# Thickness of a film with (100) faces as a control of the surface energy in Ni2WMo2 (C2/m)

At which thickness of a film with (100) faces does the surface energy of Ni2WMo2 (C2/m) come to 2.566 J/m², within 0.009 J/m²? We answer this with PET-OMat-S calculations in UPET. Calculations are available only at 4, 7.9, 11.9 and 15.9 Å.

At 11.9 Å, the first calculation yields 2.742 J/m².

This is above the target, and a single run does not show which way to move, so a second run is made at 15.9 Å. It gives 2.743 J/m².

The last step went the wrong way, so we try 7.9 Å on the other side. This gives 2.717 J/m².

We continue in the same direction to 4 Å, since the previous step did not go far enough. This gives 2.572 J/m².

This value falls within the tolerance, and no further runs are needed.